## Which of the crystals of space group R3m reaches the wanted mean nearest-neighbour distance?

We search 9 crystals of space group R3m for one with a mean nearest-neighbour distance of 2.439 Å, within 0.040 Å, and calculate each candidate in turn with LDA in CP2K 2026.2. The following table gives the mean atomic mass, known in advance, for each candidate.

| candidate | mean atomic mass (u) |
|---|---|
| GeSn3Te4 | 117.39 |
| AlGa2BAs4 | 59.62 |
| Zr4N3 | 58.13 |
| BiSbTe2Se | 132.98 |
| SnPb4Te4Se | 153.69 |
| GeBi2Te2Se2 | 129.10 |
| MgTe | 75.95 |
| Sn2C3 | 54.69 |
| Ti2Si3Sn2C3 | 45.34 |

For crystals of space group R3m, earlier results link a higher mean atomic mass to a larger mean nearest-neighbour distance in most cases, and we pick candidates accordingly.

We start with GeBi2Te2Se2, which gives 2.890 Å. We need a lower result, so we take MgTe, with a lower mean atomic mass of 75.95 u. The calculation gives 2.779 Å. This is too high, so we move to a crystal with a lower mean atomic mass: Ti2Si3Sn2C3, with 45.34 u. It gives 2.069 Å. Fitting a straight line to the last two results gives about 61.29 u for the mean atomic mass. The closest candidate left is AlGa2BAs4 (59.62 u), which yields 2.287 Å. The search ends here without a match. The results so far and the search rule place the wanted crystal at a mean atomic mass between 59.62 u and 75.95 u, but none of the untried candidates falls in that range. The closest result is that of AlGa2BAs4, at 2.287 Å.